The density of CrAgSe2 (R3m) should come to 6.189 g/cm³ (tolerance 0.005 g/cm³). The biaxial strain in the (0001) plane is varied, and each setting is calculated with PBE in the unnamed plane-wave code. We can set up runs at -0.5, 0, +0.5 and +1 % and at no other setting.

Starting at +1 %, the calculation gives 6.079 g/cm³. Current value too low. As stretching a crystal usually lowers its density, 0 % is the setting to try now. It gives 6.151 g/cm³.

On a linear estimate the target lies at about −0.53 %. The closest setting that can be run is −0.5 %: 6.188 g/cm³. This meets the target of 6.189 g/cm³. Search ends.